## Determination of the biaxial strain in the (0001) plane that yields a prescribed strain normal to the plane in GaAlN2 (P3m1)

The aim is a strain normal to the plane of 0.484 % for GaAlN2 (P3m1), with a tolerance of 0.100 %. The required biaxial strain in the (0001) plane is located by a series of r2SCAN calculations in VASP. The settings considered here are restricted to -2, -1, +1 and +2 %.

Starting at +2 %, the calculation gives -0.946 %. It is known that a crystal that is stretched in a plane usually gets thinner across it. With the current value too low, the calculation was therefore repeated at -1 %, which yielded 0.499 %. The target is thus reached within the tolerance, and the search was completed after two runs.